Tuning the volume per atom of WMo3Se2S6 (Imm2) by pressure

The target is a volume per atom of 18.16 Å³ for WMo3Se2S6 (Imm2), to within 0.03 Å³. The setting varied is pressure, and each run uses rev-vdW-DF2 in VASP. Runs exist for 0, 0.5, 1 and 2 GPa only.

Starting at 0 GPa yields 18.56 Å³. The value so far is too high. Since pressure lowers the volume per atom, the next setting is 0.5 GPa, on the side this points to. It gives 18.35 Å³. On a straight line through the previous two results the target falls at about 0.95 GPa. Running at 1 GPa, the nearest setting, gives 18.17 Å³. Here the result is close enough to 18.16 Å³ to fall within the tolerance, which ends the search.